Control of density in SrMg2Bi2 (P-3m1) by strain along [11-20] under uniaxial stress

This memo describes a search for the strain along [11-20] under uniaxial stress at which SrMg2Bi2 (P-3m1) has a density of 5.903 g/cm³, with a tolerance of 0.007 g/cm³. The calculations use PBEsol in GPAW. Calculations are available only at the following settings: -2.4, -1.2, 0, +1.2 and +2.4 %.

The first run, at +1.2 %, gives 5.832 g/cm³. At this stage the result is too low. It is known that stretching a crystal usually lowers its density. The search therefore moves to 0 %, where the value is 5.865 g/cm³. Drawing a straight line through the two most recent results gives an estimate of about -1.4 %. At -1.2 %, the nearest setting available, the value is 5.899 g/cm³. The result is close enough to the target, and the search stops after three runs.

For reference, the complete set of runs is tabulated below in the sequence in which they were carried out.

| strain (%) | density (g/cm³) |
|---|---|
| 1.2 | 5.832 |
| 0 | 5.865 |
| -1.2 | 5.899 |